## Finding a target band gap within crystals that contain arsenic

We search 14 crystals that contain arsenic for one with a band gap of 1.702 eV to within 0.050 eV. Candidates are calculated one after another using r2SCAN+D3(BJ) in GPAW 26.7.0. The calculations start from structures that had been relaxed with PBE.

The mean atomic mass of each candidate is already known and is listed below.

| candidate | mean atomic mass (u) |
|---|---|
| AlGaInAs3 (P3m1) | 72.7 |
| Ga3BiAs2 (I-4m2) | 94.7 |
| Al2SbAs (P-4m2) | 62.7 |
| In2SbAs (R3m) | 106.6 |
| Al2Ga4As3P3 (P3m1) | 54.2 |
| Al4As3P (Pmm2) | 45.5 |
| Ga2AsP (P-4m2) | 61.3 |
| AlGaInAs3 (Cm) | 72.7 |
| Ga2SbAs (R3m) | 84.0 |
| Ga4SbAs2P (Amm2) | 72.7 |
| GaInSbAs3 (P3m1) | 88.5 |
| In2AsP (P3m1) | 83.9 |
| AlInSbAs (Pmm2) | 84.6 |
| AlGa2As3 (I-4m2) | 65.2 |

Among crystals that contain arsenic, a higher mean atomic mass has mostly gone together with a smaller band gap in earlier results, and the choice of candidates is guided by this.

A first calculation for Ga4SbAs2P yields 0.000 eV. This is too low, so a crystal with a lower mean atomic mass comes next: Al4As3P, whose mean atomic mass is 45.5 u. It gives 1.693 eV. This crystal matches the target of 1.702 eV within the tolerance and is the one that was looked for.